To find the strain along [100] under uniaxial stress that brings the volume per atom of CaTi2PbO6 (P4mm) to 12.165 Å³ (within 0.004 Å³), I ran a series of PBEsol calculations in the unnamed code. The only settings I can do runs at are -1.5, -1, -0.5 and 0 %.

I started at −0.5 % and got 12.092 Å³.

That falls short of the target. With only one run the direction is unknown, so I checked 0 %, which gives 12.076 Å³.

That step went the wrong way, so I tried −1 %, on the other side. It gives 12.121 Å³.

The last step helped but wasn't enough, so I went further to −1.5 %, which comes out at 12.166 Å³.

This is close enough to 12.165 Å³, so no further runs were needed.